Setting the minimum direct gap of Si3SnC4 (P3m1) by varying the biaxial strain in the (0001) plane

Calculations with PBE in FLEUR MaX-R8.1 are used to find the biaxial strain in the (0001) plane at which the minimum direct gap of Si3SnC4 (P3m1) equals 2.616 eV within 0.009 eV. Runs are restricted to 0, +0.75, +1.5 and +2.25 %, and the search is confined to these settings.

A first run at 0 % yields 2.590 eV. The first run used the setting at one end of the range, and its result was too low. Only settings on one side remain, so the next run used +0.75 %, which gave 2.633 eV. No setting reaches the target. The neighbouring settings 0 % and +0.75 % bracket 2.616 eV, but neither result is within the tolerance. The closer one is +0.75 %, at 2.633 eV, and a straight line between the two results would reach the target at about +0.45 %.